The task is to find the biaxial strain in the (0001) plane that brings the maximum atomic spin moment of TaNbCo4 (P-3m1) to 0.0 μB, within 0.1 μB. Calculations with PBE in GPAW answer it. At present the workflow accepts just the settings -2, -1, 0, +1 and +2 %.

Our first run uses 0 % and returns 0.8 μB. Since the value is too high and one point gives no direction, we make a second run at +1 %. It yields 1.0 μB.

The direction is wrong, so the next run is at -1 %, on the opposite side. It yields 0.6 μB. Still short of the target, we push further to -2 %, which gives 0.0 μB. That meets the tolerance, and the search for 0.0 μB ends here.